This search looked for the pressure that gave Cr (bcc) a density of 7.85 g/cm³, within 0.01 g/cm³. The density was calculated with PBEsol, using Quantum ESPRESSO. Because runs were possible at 0, 2, 4, 6 and 8 GPa only, the search was restricted to this set of settings.

The search began at 0 GPa, with a result of 7.75 g/cm³.

At this point the value was too low. From physics, pressure raises the density. Following this, 4 GPa was run next and gave 7.85 g/cm³. This result was close enough to the target of 7.85 g/cm³, and the search was stopped after two runs.